The pressure at which the birefringence of BaTiO3 (R3m) reaches -0.0061, within 0.0070, is determined from PBE calculations performed with VASP 6.6.1. Calculations were restricted to 0, 5, 10 and 15 GPa.

The search is started at 0 GPa, where -0.1464 is obtained. The value from the first run at an extreme setting was found to be too low, which left settings on one side only. 10 GPa was taken next and gave -0.0521. From a straight line through the two most recent results, the target is expected at about 14.9 GPa. At 15 GPa, the nearest available setting, -0.0098 is obtained. This result is within the tolerance, so the search was concluded.